The question was at which biaxial strain in the plane normal to [001] the band gap of GaSb (zinc blende) would come to 0.03 eV, with a tolerance of 0.01 eV. Calculations with LDA in the unnamed code were used to answer it. The available settings were -3, -2.5, -2, -1.5, -1, -0.5, 0 and +0.5 %, and no runs were made at other values.

The search began with a run at 0 % and a result of 0.07 eV. The value was above the target. Since a single run gave no direction, we tried -2 % next, which gave 0.14 eV. Drawing a straight line through the last two results gave about +1.14 % for the target. The run at +0.5 %, the nearest possible setting, gave 0.00 eV. We found no available setting that gave 0.03 eV within the tolerance. The target fell between the results of the adjacent settings 0 % and +0.5 %, with +0.5 % the closer at 0.00 eV. A linear estimate put the crossing near +0.29 %.